Search over strain along [110] under uniaxial stress for the volume per atom of Ta3Si (Pm-3n)

This search looks for the strain along [110] under uniaxial stress at which the volume per atom of Ta3Si (Pm-3n) comes to 16.70 Å³, to within 0.02 Å³. PET-OMat-S calculations, run in UPET 0.3.1. Runs are possible only at -3, -1.5, 0, +1.5 and +3 %.

First run at +3 % gives 17.06 Å³. Current result: too high. Because stretching a crystal usually gives it more volume, +1.5 % is the setting to try next. The run gives 16.96 Å³. A straight line through the last two runs reaches the target near -2.4 %. Nearest available setting -3 % gives 16.69 Å³. Close enough to the target of 16.70 Å³. Search finished.

Below is each run from this entry, listed in the order it was made.

```
strain (%),volume per atom (Å³)
3,17.06
1.5,16.96
-3,16.69
```